### The density of W4SeS7 (Pm) as a function of strain along [010] under uniaxial stress: locating a target value

Our question concerns W4SeS7 (Pm): which strain along [010] under uniaxial stress yields a density of 7.894 g/cm³ within 0.005 g/cm³? We proceed by running PET-MAD-S 1.6+D3(BJ) calculations in UPET. Since calculations could be done at -1, -0.5, 0, +0.5 and +1 % only, the question must be answered among these values.

The first run, at 0 %, gives 7.853 g/cm³. At present the result is too low. We know that stretching a crystal usually lowers its density, and this points towards -1 %. That setting gives 7.896 g/cm³. The result is therefore acceptable and no further runs are needed.